Matching a desired surface energy within a set of films with (11-20) faces

The task is to pick, from 10 films with (11-20) faces, a crystal with a surface energy of 0.7 J/m² within 0.1 J/m². We calculate the surface energy with PET-OMAD-S in UPET 0.3.1, one candidate at a time. The table below lists the mean nearest-neighbour distance of each candidate, taken from earlier calculations.

| candidate | crystal structure | film | mean nearest-neighbour distance (Å) |
|---|---|---|---|
| ZnAl3C3(11-20) | R3m | 5.1 Å | 1.890 |
| Al2Ga2Sb3As(11-20) | R3m | 8.7 Å | 2.572 |
| NbMo2CN2(11-20) | P3m1 | 5.8 Å | 2.057 |
| In5As3N2(11-20) | R3m | 5.9 Å | 2.322 |
| Ge3TeSeS(11-20) | P3m1 | 4.0 Å | 2.534 |
| CuAuPdSn2(11-20) | P3m1 | 4.4 Å | 2.645 |
| Ti2AlC(11-20) | P6_3/mmc | 7.7 Å | 2.199 |
| MgO(11-20) | P6_3/mmc | 3.5 Å | 1.972 |
| Li3GaIn(11-20) | R3m | 9.0 Å | 2.716 |
| NbP(11-20) | WC type | 8.2 Å | 2.482 |

Earlier results help here. Among films with (11-20) faces, those whose mean nearest-neighbour distance is larger mostly have a surface energy that is lower, and this guides the choice.

For MgO(11-20), the first candidate, the result is 1.2 J/m². The result is too high. Following the rule of thumb, we pick NbMo2CN2(11-20), which has a larger mean nearest-neighbour distance of 2.057 Å, and obtain 2.7 J/m². Contrary to the rule of thumb, NbMo2CN2(11-20) takes us further from the target. The mean nearest-neighbour distance alone does not decide the outcome. Since the result is too high, we move to Li3GaIn(11-20), whose mean nearest-neighbour distance of 2.716 Å is larger. Its result is 0.7 J/m². That settles the search: this crystal is the one that was looked for.